### Target mean nearest-neighbour distance of Li2GaRh (F-43m): scan over biaxial strain in the (001) plane

This search looked for the biaxial strain in the (001) plane at which Li2GaRh (F-43m) had a mean nearest-neighbour distance of 2.5894 Å, within 0.0010 Å. All runs used HSE06 in VASP. Calculations were possible only at -2.4, -1.2, 0, +1.2 and +2.4 %, so the search was restricted to these settings.

The first run, at 0 %, gave 2.5739 Å.

The result was too low, and it is known that stretching a crystal usually moves its atoms apart. The search therefore moved to +2.4 %, which gave 2.5888 Å.

The value fell within the tolerance around the target of 2.5894 Å, which ended the search.